Finding which of the 10 crystals of four elements has a formation energy of -2.5401 eV/atom, within 0.1000 eV/atom, meant calculating the candidates one after the other, which I did with PBEsol in Quantum ESPRESSO 7.5.

For each candidate, the mean nearest-neighbour distance is known from earlier calculations. Here they are:

\begin{tabular}{lrr}
\hline
candidate & structure & mean nearest-neighbour distance (Å) \\
\hline
TiTaVC3 & I4mm & 2.09 \\
YScIn2N4 & I-4m2 & 2.26 \\
AlGaIn2Sb4 & R3m & 2.70 \\
In3SbAsP & P3m1 & 2.62 \\
Ta5NbC3N3 & Amm2 & 2.10 \\
Al6CuPt3Ir2 & Cmmm & 2.62 \\
CsAgPb2I6 & P4/mmm & 3.30 \\
BaHfSi3O9 & P-6c2 & 1.74 \\
Zr3HfCN3 & R3m & 2.27 \\
Sr2HfTiO6 & Fm-3m & 2.13 \\
\hline
\end{tabular}

The choice was guided by earlier results for crystals of four elements, where those with a larger mean nearest-neighbour distance mostly also have a higher formation energy.

For In3SbAsP, the first one I calculated, the result was -0.1226 eV/atom. This was too high, which called for a smaller mean nearest-neighbour distance. I chose BaHfSi3O9 at 1.74 Å, and the result was -3.1553 eV/atom. On a straight line through the previous two points the target falls at a mean nearest-neighbour distance of about 1.92 Å. Taking the nearest candidate left, TiTaVC3 (2.09 Å), gave -0.7046 eV/atom. After three runs, the search has come up empty. Going by the results so far and the rule we used to pick candidates, the crystal we want should have a mean nearest-neighbour distance between 1.74 Å and 2.09 Å, but none of the untried candidates falls in that range. The closest we got was BaHfSi3O9's, at -3.1553 eV/atom.